At which thickness of a film with (100) faces does the density of states near the Fermi level of TiNi4W (C2/m) reach 1.1 states/eV per atom, within 0.1 states/eV per atom? To answer this I ran calculations with revPBE in SIESTA 5.4.2. Before these calculations, the structures were relaxed with PBEsol. Please keep in mind that the runs are restricted to 3.9, 7.7, 11.6 and 15.4 Å.

A first run at 15.4 Å gave a value of 0.8 states/eV per atom. 7.7 Å was tried next, because the first run, made at the end of the range of settings, gave a value that was too low and left candidates on one side only. It gave 1.1 states/eV per atom. As this is within the tolerance, no further runs were needed. The search took two runs in total.